The aim is to find the pressure at which the lattice parameter c of LiAgSe3C (Cc) reaches 7.6152 Å, within 0.0300 Å. This is determined by calculations with PBEsol in GPAW 26.7.0. Runs can be carried out at 0, 1.5, 3 and 6 GPa and at no other settings.

At 6 GPa, the first calculation yielded 7.3386 Å.

It is known that pressure usually shortens the lattice parameters. Because the current value is too low, 1.5 GPa was chosen next, and it yielded 7.6881 Å.

A linear estimate from the last two results places the target near 2.4 GPa. The closest available setting is 3 GPa, which gave 7.5507 Å.

No setting meets the target. The target of 7.6152 Å lies between the results for the neighbouring settings 1.5 GPa and 3 GPa, but neither is within the tolerance. The closest result, 7.5507 Å, was obtained with 3 GPa. Linear interpolation between the two results reaches the target at about 2.3 GPa.